For MnGeO3 (R-3), the change in volume per atom is to be brought to -3.7 % within 0.4 % by choosing the pressure. Runs use r2SCAN in VASP. Calculations are limited to 5, 10, 15 and 20 GPa.

First run at 5 GPa: the result is -2.5 %. Since the first run sat at the edge of the available settings and its value was too high, the remaining settings all lie on one side. Of these, 15 GPa is tried next and gives -6.7 %. Drawing a straight line through the last two results puts the target near 7.9 GPa. At 10 GPa, the nearest available, the value is -4.7 %. No available setting reaches -3.7 % within the tolerance. The target sits between the neighbouring settings 5 GPa and 10 GPa, and a straight line between their results meets it at about 7.7 GPa. The nearer of the two is 10 GPa, which gives -4.7 %.